Screening crystals of three elements for a target maximum atomic spin moment

Aim: find which of 11 crystals of three elements has a maximum atomic spin moment of 1.83 μB, within 0.20 μB. The maximum atomic spin moment is calculated with PBE+U in VASP, one candidate at a time.

Earlier calculations give the volume per atom of each candidate. The table lists them.

| candidate | volume per atom (Å³) |
|---|---|
| MnRu2O4 (I4_1/amd) | 11.20 |
| SrNi4O7 (C2/c) | 14.29 |
| LaVO4 (I4_1/amd) | 15.62 |
| Na2FeF5 (C2/c) | 13.99 |
| Gd4Pd3Bi8 (P-4m2) | 27.41 |
| Mn2P3O10 (P2_1/m) | 12.37 |
| Eu2In3Au (Cmcm) | 28.33 |
| EuRh3Ge7 (R-3c) | 17.59 |
| MnSb2O6 (P321) | 12.34 |
| CaV2F8 (I4/mmm) | 12.37 |
| Gd4ZnPt (F-43m) | 26.97 |

Earlier results for crystals of three elements show a trend. Those with a larger volume per atom mostly have a larger maximum atomic spin moment. This guides the choice of candidates.

Run 1 is for Eu2In3Au. It gives 6.75 μB. The result is too high. Next is a crystal with a smaller volume per atom: SrNi4O7, with 14.29 Å³. It gives 2.02 μB. The result is within the tolerance. This crystal is the answer. The search took two runs.